## Li2Zn2GaSb (Pm): adjusting biaxial strain in the (001) plane to reach a prescribed volume per atom

The question addressed is which biaxial strain in the (001) plane brings the volume per atom of Li2Zn2GaSb (Pm) to 18.2 Å³, within 0.1 Å³. Answers are obtained from PBE calculations carried out in the unnamed code. Within this study, a crystal can be evaluated at -3.6, -2.4, -1.2 and 0 % only.

A first calculation is made at 0 % and returns 18.6 Å³. The result up to this point is too high. Given that stretching a crystal usually gives it more volume, the setting -2.4 % is examined next. It gives 17.9 Å³.

The last two results, joined by a straight line, point to about -1.4 %. Calculation at the nearest available setting, -1.2 %, returns 18.2 Å³. The target of 18.2 Å³ is thereby met within the tolerance, and the search stops here.